**The formation energy of crystals that contain titanium: a search for a target value**

The task is to find a crystal with a formation energy of -3.69 eV/atom among 14 crystals that contain titanium. A result within 0.10 eV/atom counts. We run LDA in VASP 6.6.1, one candidate at a time.

We already know the mean nearest-neighbour distance of every candidate from earlier calculations. Here they are.

```
candidate    structure  mean nearest-neighbour distance (Å)
TiIrSi2         P4/mmm                                2.618
Ba2TiNbO6        Fm-3m                                2.162
TiTaSi2           Pmmm                                2.565
TiSe2        CdI2 type                                2.515
TiTaSi4           Pmma                                2.486
SrTiAl2O6          R32                                1.898
ZrTi4Nb3N8         R3m                                2.125
Ti2NbN3         I4/mmm                                2.080
TiVO4           P2_1/c                                1.890
Ti2VCN2         I4/mmm                                2.059
ZrTiPb2O6         I4mm                                2.041
Ti2Pd3MoGe3       Amm2                                2.509
Ti3WO8              Cm                                1.911
HfTiO4          I4_1/a                                1.883
```

Among crystals that contain titanium, a larger mean nearest-neighbour distance mostly goes with a higher formation energy. This guides our choice. Candidate one is TiTaSi2, with a result of -0.46 eV/atom. Too high, so the next pick has a smaller mean nearest-neighbour distance. That is TiVO4, at 1.890 Å, and it comes out at -3.08 eV/atom. Since the value exceeds the target, the next candidate should have a smaller mean nearest-neighbour distance. This is HfTiO4, at 1.883 Å, which yields -3.72 eV/atom. This crystal is the one we were looking for.